# Finding the biaxial strain in the (001) plane that gives SiO2 (I-42d) the band gap we want

You wanted to know at which biaxial strain in the (001) plane SiO2 (I-42d) has a band gap of 7.512 eV, to within 0.004 eV. I ran HSE06@PBE in GPAW 26.7.0 at several settings to find out. All structures had been relaxed beforehand with PBE. For the setting itself, the options are limited to 0, +0.5, +1 and +1.5 %.

At 0 %, the first result was 7.540 eV. After the first result came back too high at an end of the range, the search could only go one way. +1 % was next in line and returned 7.483 eV.

From a linear estimate through the last two runs, the target should be at about +0.49 %. At +0.5 %, the nearest available setting, the result was 7.513 eV. That was close enough, so the search ended after three runs.